At what biaxial strain in the (111) plane does the density of AlPt3 (Cu3Au type) come to 17.853 g/cm³ within 0.030 g/cm³? I determined this with MEAM calculations in LAMMPS 22 Jul 2025. The available runs cover -2, -1, 0, +1 and +2 % and nothing in between.

The run at +2 % comes out at 17.225 g/cm³. With the value too low, I used what is known from physics: stretching a crystal usually lowers its density. That pointed me to 0 %, and the run gave 17.548 g/cm³. A straight line through the last two runs reaches the target at about −1.9 %. The nearest setting available is −2 %, which gives 17.860 g/cm³. This lies close enough to the target of 17.853 g/cm³, and I stopped after three runs.